**Identification of a crystal with a prescribed minimum direct gap among crystals that contain zinc**

A minimum direct gap of 0.83 eV, within 0.07 eV, is sought among 10 crystals that contain zinc. For this purpose, the candidates are calculated individually with ABINIT 10.8.3 at the revPBE level. The crystal structures were relaxed beforehand with PBE. The table below summarizes the mean atomic mass of each candidate, which does not need to be calculated.

| candidate | mean atomic mass (u) |
|---|---|
| MgZnSeS (R3m) | 50 |
| Zn3Cd3Se2S4 (P3m1) | 68 |
| MgZn3O4 (Pmm2) | 36 |
| Mg3Zn2O5 (R-3m) | 28 |
| ZnO (wurtzite) | 41 |
| ZnPb4Te3S2 (Cm) | 134 |
| ZnHgSeS (R3m) | 94 |
| MgZnO2 (R-3m) | 30 |
| MgZnO2 (Cmmm) | 30 |
| Mg3Zn2CdSe6 (P3m1) | 66 |

Earlier results for crystals that contain zinc show that those with a higher mean atomic mass mostly have a smaller minimum direct gap. This was used to guide the choice of candidates.

The search is started with Mg3Zn2O5, which gives 2.42 eV.

This result is too high, so a crystal with a higher mean atomic mass is taken next: ZnHgSeS, with a mean atomic mass of 94 u. It gives 0.25 eV.

Based on a straight line through the last two values, the target lies at a mean atomic mass of approximately 76 u. The closest candidate not yet calculated is Zn3Cd3Se2S4, at 68 u, and its result is 0.79 eV.

As this value lies within the tolerance of the target, the search among the crystals was concluded with this candidate.